Goal: find the pressure at which the mean nearest-neighbour distance of KYMgN2 (P-4m2) reaches 2.371 Å, within 0.003 Å. We run TPSS calculations in VASP. The setup allows runs at 0, 1, 2, 3 and 4 GPa and at no other settings.

First run at 0 GPa: 2.425 Å. We know that pressure usually brings the atoms closer together. With the value too high, the next setting is 1 GPa, and it returns 2.409 Å. Drawing a straight line through the last two points puts the target near 3.4 GPa. At 3 GPa, the nearest option, we obtain 2.381 Å. The linear estimate from the last two runs points to 3.7 GPa. We run at 4 GPa, the closest setting we have, and get 2.370 Å. This is within the tolerance, so the search stops here.

All runs so far appear here in order:

| pressure (GPa) | mean nearest-neighbour distance (Å) |
|---|---|
| 0 | 2.425 |
| 1 | 2.409 |
| 3 | 2.381 |
| 4 | 2.370 |